For a set of 11 crystals of space group I4/mmm, the task is to find one with a volume per atom of 22.74 Å³, within 0.40 Å³. Candidates are calculated one by one with SevenNet-0+D3(BJ) in SevenNet. The candidates and their known mean atomic masses are listed in the table.

```
candidate      mean atomic mass (u)
Nb2O5                            38
Rb2MgF4                          39
Rb2ZnF4                          45
Cs2HgF4                          77
Sb3S3O2                          62
Cs2AlInBr4Cl2                    80
Na5Li3F8                         18
CaC2                             21
Ba4CaO5                          67
BaSrCa2Ti4O12                    34
Bi2SeO2                         106
```

The next candidate was chosen using a trend from earlier results for crystals of space group I4/mmm: a higher mean atomic mass mostly goes with a larger volume per atom. The first calculation, for Rb2ZnF4, gives 17.15 Å³. The result is below the target, so we choose a crystal with a higher mean atomic mass, namely Ba4CaO5 (67 u). It gives 20.09 Å³. A straight line through the last two results puts the target at a mean atomic mass of about 87 u. Of the remaining candidates, Cs2AlInBr4Cl2 comes nearest (80 u), and it gives 33.95 Å³. This is too high, so a crystal with a lower mean atomic mass is next: Cs2HgF4, whose mean atomic mass is 77 u. It gives 22.89 Å³. This is within the tolerance, and the search ended after four runs with this crystal.